We looked for a density of 4.89 g/cm³, within 0.30 g/cm³, among 13 crystals of space group P3m1. One candidate at a time was calculated with PBEsol in the unnamed plane-wave code.

For all candidates, the mean atomic mass is known in advance, as listed below.

| candidate | mean atomic mass (u) |
|---|---|
| Co3NiCu8Ag4 | 73 |
| Ti3NbAl2N2 | 40 |
| Nb2V2CN3 | 43 |
| Al3As2P | 44 |
| In3Sb2P | 103 |
| AlCuIr | 94 |
| AlGa5As2P4 | 54 |
| MoSi3C4 | 29 |
| Ga2InSb2P | 88 |
| TaCrMoC3 | 61 |
| AlGa3P2N2 | 41 |
| Si11Pb | 43 |
| WMoC | 97 |

In earlier results for crystals of space group P3m1, crystals whose mean atomic mass is higher mostly have a higher density. We rely on this trend when selecting candidates.

For the first candidate, WMoC, the density came out as 13.13 g/cm³.

The last result exceeded the target. We therefore moved to a lower mean atomic mass and calculated MoSi3C4 (29 u), obtaining 4.35 g/cm³.

Drawing a straight line through the last two results gives a mean atomic mass of about 33 u for the target. We chose Ti3NbAl2N2, at 40 u, and obtained 5.03 g/cm³.

It is therefore the crystal that was looked for. The search required three runs.